Using PBEsol in VASP 6.6.1, I search for the pressure that gives Rb2CuSbCl6 (P-3m1) a change in volume per atom of -11.208 %, with a tolerance of 0.500 %. In this workflow I am limited to the settings 1.5, 3, 4.5 and 6 GPa.

The first run, at 1.5 GPa, gives -6.708 %.

Because the first run, at the end of the range, gave a value that was too high, I could only move in one direction. I chose 4.5 GPa and obtained -14.404 %.

From the last two runs, a linear estimate gives roughly 3.3 GPa. I use 3 GPa, as close as the settings allow, and get -11.117 %.

With that, the target is met and no further runs are needed.